### Finding the biaxial strain in the (111) plane that gives Mn4N (Pm-3m) a chosen volume per atom

PET-OMat-S calculations in UPET 0.3.1 are used to find the biaxial strain in the (111) plane at which the volume per atom of Mn4N (Pm-3m) equals 10.351 Å³ to within 0.030 Å³. Runs are available at -2.4, -1.2, 0, +1.2 and +2.4 % and at no other settings.

At +1.2 %, the starting point, the calculation yields 10.681 Å³.
The value obtained so far is too high. Since stretching a crystal usually gives it more volume, the next run uses 0 %, which gives 10.522 Å³.
At -1.2 %, the available setting closest to the linear estimate of -1.3 % from the last two runs, the result is 10.361 Å³.
This is within the tolerance, so the search is complete.

The table below lists every run described above, in the order in which it was made.

| strain (%) | volume per atom (Å³) |
|---|---|
| 1.2 | 10.681 |
| 0 | 10.522 |
| -1.2 | 10.361 |